This search looks for the uniaxial strain along z that brings the energy above the undeformed crystal of ScAl3 (Cu3Au type) to 1.4 meV/atom within 0.4 meV/atom, using the unnamed plane-wave code with LDA. The settings available for a run are -3, -2.4, -1.8, -1.2 and −0.6 %, and nothing in between.

We start at −3 % and get 9.7 meV/atom. Running −2.4 % next gives 6.1 meV/atom. This setting was chosen because the value was too high and the energy rises as the crystal is deformed further. We keep going the same way, now to −1.8 %, since the last step did not reach the target. The result is 3.4 meV/atom. The direction is right and the step was too short. Going on to −1.2 %, we get 1.5 meV/atom. This is within the tolerance of the target, so the search stops here.